Locating a wanted minimum direct gap among crystals of three elements

One candidate at a time, LAK calculations in VASP 6.6.1 give the minimum direct gap of 15 crystals of three elements, with the aim of reaching 0.93 eV within 0.06 eV. Before these calculations, the structures were relaxed with PBE+D3(BJ).

Each candidate's mean atomic mass is known beforehand and is shown in the following table.

```
candidate  structure  mean atomic mass (u)
SiSn3Se8       P-3m1                  84.7
Ge2CO2         I-4m2                  37.9
InAuCl4         C2/m                  75.6
ZrSeS            R3m                  67.4
AlB3N4          Imm2                  14.4
TiSnS4         P-3m1                  49.1
ZnSnO2          I4mm                  54.0
Ga3InS4         P3m1                  56.5
MgGeO2          P4mm                  32.2
MgSn3O4         Amm2                  55.6
WMoS4             Cm                  68.0
WSeS           P-3m1                  98.3
WMo3S8         P-6m2                  60.7
Hf4Se7S           Cm                 108.2
Mo2SeS3         P3m1                  61.2
```

Since earlier results for crystals of three elements show that those with a higher mean atomic mass mostly have a smaller minimum direct gap, the mean atomic mass of each candidate offered a guide to where its minimum direct gap would lie.

1. The first candidate is Ge2CO2, and its minimum direct gap comes out as 2.11 eV.
2. The result lies above the target. The next candidate therefore has a higher mean atomic mass: SiSn3Se8, at 84.7 u, which gives 1.24 eV.
3. According to a straight line through the last two results, a mean atomic mass of about 101.4 u should meet the target. The closest of the remaining crystals is WSeS, with 98.3 u, which gives 1.90 eV.
4. Contrary to the rule of thumb, WSeS lies further from the target, which shows that the mean atomic mass alone does not decide the result. The search goes on. With the value too high, a candidate with a higher mean atomic mass follows. Hf4Se7S, whose mean atomic mass is 108.2 u, gives 0.89 eV.

This crystal is the one that was looked for, and the search ends after four runs.